This search looked for the strain along [001] under uniaxial stress at which Hf3N2O3 (Cmcm) had a volume per atom of 13.959 Å³, within 0.008 Å³. All runs used r2SCAN in VASP. The available settings were 0, +0.75, +1.5 and +2.25 %, and no runs were made at other values.

We started at +0.75 %, which gave 13.843 Å³.

The result was too low, and it is known that stretching a crystal usually gives it more volume. The search therefore moved to +2.25 %, which gave 13.955 Å³.

This was within the tolerance, and the search ended there.